## Search over biaxial strain in the (0001) plane for a target band gap in Al7As5P2 (R3m)

For Al7As5P2 (R3m), runs with PBE in VASP search for the biaxial strain in the (0001) plane that brings the band gap to 1.45 eV, within 0.01 eV. At settings other than -1, -0.5, 0, +0.5 and +1 %, no runs can be done.

With +1 % as the starting point, the value is 1.47 eV. With the first run at a limit of the range and its value too high, the remaining choices all lie on one side. The run at +0.5 % yields 1.45 eV. The target of 1.45 eV is met within the tolerance, and the search is complete after two runs.